Pressure as a control parameter for the density of HgTe (P3_221)

Calculations with r2SCAN in VASP are used to locate the pressure at which HgTe (P3_221) has a density of 8.8 g/cm³, within 0.1 g/cm³. Calculations are available only at 0, 0.5, 1 and 2 GPa.

Beginning at 0.5 GPa, the calculation returns 8.6 g/cm³. So far the value is too low. It is known that pressure raises the density. The next run accordingly used 2 GPa and obtained 9.1 g/cm³. A straight line through the previous two results crosses the target at about 1.10 GPa. Taking the nearest available setting, 1 GPa, yields 8.8 g/cm³. This meets the target 8.8 g/cm³ within the tolerance, and no further run is needed.

All runs described in this section are collected in the following table, in the order in which they were performed.

```
pressure (GPa)  density (g/cm³)
0.5                         8.6
2                           9.1
1                           8.8
```